### Picking a crystal by its minimum direct gap: a look at crystals that contain tin

Which of 12 crystals that contain tin has a minimum direct gap of 0.57 eV, within 0.10 eV? To find out, we calculate the minimum direct gap with PBE+D3(BJ) in CP2K, one candidate at a time. For the geometry, an earlier relaxation with PBEsol was used. The mean atomic mass of every candidate is already known:

```
candidate         mean atomic mass (u)
Si2Ge3SnN8 (Pm)                     36
ZnSnO3 (R-3)                        46
SiGe2SnO8 (C2/m)                    35
SiGeSnN4 (Cm)                       39
Cd2SnO4 (Pbam)                      58
SrSnO3 (R-3)                        51
Si2GeSn3N8 (Pm)                     43
Si2SnO6 (C222)                      30
Sn3N4 (P6_3/m)                      59
Li2SnN2 (P-3m1)                     32
Ca2SnO4 (Pbam)                      38
SnO2 (P6_3/mmc)                     50
```

Earlier results for crystals that contain tin offer a useful guide: those with a higher mean atomic mass mostly have a smaller minimum direct gap.

The search begins with SiGeSnN4, giving 1.26 eV. The value lies above the target. A crystal with a higher mean atomic mass should help, so ZnSnO3 (46 u) is next, giving 1.56 eV. Contrary to the rule of thumb, ZnSnO3 takes us further from the target. The mean atomic mass is clearly not the whole story, but the search continues. Since the value is too high, the next candidate has a higher mean atomic mass: Sn3N4, with 59 u. Result: 0.29 eV. The linear estimate from the last two results is a mean atomic mass of about 56 u. That makes Cd2SnO4, with 58 u, the nearest remaining match, and it gives 0.52 eV. That matches the target of 0.57 eV, so this crystal is the one the search was after.